## Tuning the density of Al (fcc) by pressure

Goal: find the pressure at which Al (fcc) has a density of 2.98 g/cm³, within 0.01 g/cm³. We use r2SCAN calculations in GPAW. The data set covers 0, 1.5, 3, 4.5 and 6 GPa and no other settings.

The first run, at 3 GPa, gives 2.90 g/cm³. So far the result is too low. We know that pressure raises the density. This points to 4.5 GPa, which gives 2.94 g/cm³. Drawing a straight line through the last two results puts the target near 6.0 GPa. The closest setting we can use is 6 GPa. The result is 2.98 g/cm³. This is within the tolerance. The search ends here.